The target was a minimum direct gap of 1.807 eV, within 0.010 eV, for GaS (P6_3/mmc), to be reached by choosing the strain along [1-100] under uniaxial stress. The calculations were done with PBE+D3(BJ) in VASP. Runs were possible only at -1.5, -0.75, 0, +0.75 and +1.5 %.

The first run, at 0 %, gave 1.675 eV.

Since the result was too low and a single run did not show the direction, -0.75 % was tried next. The value there was 1.742 eV.

A straight line through the last two runs reached the target at about -1.48 %. The nearest available setting was -1.5 %, which gave 1.807 eV.

Since this lay within the tolerance, the search was complete.